The question was at which biaxial strain in the (001) plane the band gap of Rb2BrCl (P4/mmm) reached 6.450 eV, within 0.004 eV. I answered it with calculations using G0W0@PBE in ABINIT. I used structures that had been relaxed beforehand with PBE. The set of settings open to calculation was -1.5, 0, +1.5 and +3 %, and nothing else.

My first run was at 0 %. It gave 6.437 eV. Too low, and one point was not enough to know the direction. A second run at +1.5 % gave 6.408 eV. The step had been in the wrong direction, so I turned around and ran -1.5 % on the other side. That gave 6.458 eV. The target of 6.450 eV could not be reached with the available settings. It sat between the results for the adjacent settings -1.5 % and 0 %, neither of which was within the tolerance. -1.5 % was the closer one, at 6.458 eV, and linear interpolation suggested about -0.9 %.

All runs mentioned so far are collected below in the order they were carried out.

| strain (%) | band gap (eV) |
|---|---|
| 0 | 6.437 |
| 1.5 | 6.408 |
| -1.5 | 6.458 |